### A search among crystals that contain germanium for a prescribed effective electron mass

From a pool of 11 crystals that contain germanium, one candidate at a time is calculated with PBE in CP2K, with the goal of finding an effective electron mass of 0.48 mₑ to within 0.06 mₑ. The geometries used here were obtained from earlier relaxations with r2SCAN.

The candidates are listed below together with their band gap, as obtained in earlier calculations.

```
candidate             band gap (eV)
Zn2SiGeN4 (P2_1)                2.8
Si6GeSnO16 (C2)                 4.2
MgGeSnO5 (Amm2)                 2.0
HfSiGe2Sn4O16 (Fmmm)            1.3
Si2GeSnO8 (P3)                  3.6
Mg2HfGeO6 (Cc)                  3.3
Hf2SiGeO8 (Imm2)                2.5
Ge2SnTe2Se (P3m1)               0.4
SiGe3O8 (C2)                    3.9
Ti2ZnGeO6 (R3)                  1.5
Sc2HfGeO7 (Cm)                  4.4
```

Previous results for crystals that contain germanium reveal a positive correlation: those with a larger band gap mostly exhibit a larger effective electron mass. This informs the order of evaluation. The first candidate, Mg2HfGeO6, gives an effective electron mass of 0.41 mₑ. With the value too low, a larger band gap is sought, and SiGe3O8 (3.9 eV) is selected. It returns 0.50 mₑ. The result agrees with 0.48 mₑ within the tolerance, so this crystal is the one sought.